The task is to find, among 10 crystals that contain boron, a crystal whose shear modulus is 249 GPa within 7 GPa. Each candidate is calculated in turn with AM05, using VASP 6.6.1. Table: volume per atom for each candidate, taken from earlier calculations.

<table>
<tr><th>candidate</th><th>volume per atom (Å³)</th></tr>
<tr><td>B3PN2 (I-4m2)</td><td>7.583</td></tr>
<tr><td>B3PN2 (Imm2)</td><td>7.627</td></tr>
<tr><td>BSb (zinc blende)</td><td>17.906</td></tr>
<tr><td>BAs (zinc blende)</td><td>13.612</td></tr>
<tr><td>CaB6 (Pm-3m)</td><td>10.081</td></tr>
<tr><td>LaB6 (Pm-3m)</td><td>10.063</td></tr>
<tr><td>B4Sb3As (P-43m)</td><td>16.784</td></tr>
<tr><td>B4SbAs3 (P-43m)</td><td>14.650</td></tr>
<tr><td>B2SbAs (P-4m2)</td><td>15.703</td></tr>
<tr><td>BaB6 (Pm-3m)</td><td>10.920</td></tr>
</table>

Earlier results for crystals that contain boron show that those with a larger volume per atom mostly have a lower shear modulus. This guides the choice of the next candidate.

The calculation for B4SbAs3, the first candidate, gives 114 GPa.

Below the target: the next choice is B3PN2 (Imm2), with a smaller volume per atom of 7.627 Å³, giving 253 GPa.

The match is within the tolerance, so the search over crystals is complete.